## Exercise: the biaxial strain in the (001) plane that gives ZrTiGe2 (Pmma) a chosen volume per atom

Problem: for ZrTiGe2 (Pmma), which biaxial strain in the (001) plane brings the volume per atom to 17.16 Å³ within 0.02 Å³? Each trial is a PBEsol calculation in VASP 6.6.1. The search is restricted to -2, -1, 0, +1 and +2 %, since no other settings can be run.

We begin at +2 % and obtain 17.26 Å³. With the value too high and given that stretching a crystal usually gives it more volume, the search moves to 0 %. Result: 17.15 Å³. This is within the tolerance, and the search stops here, after two runs. To hit 17.16 Å³ exactly, interpolation between the runs suggests about +0.18 %.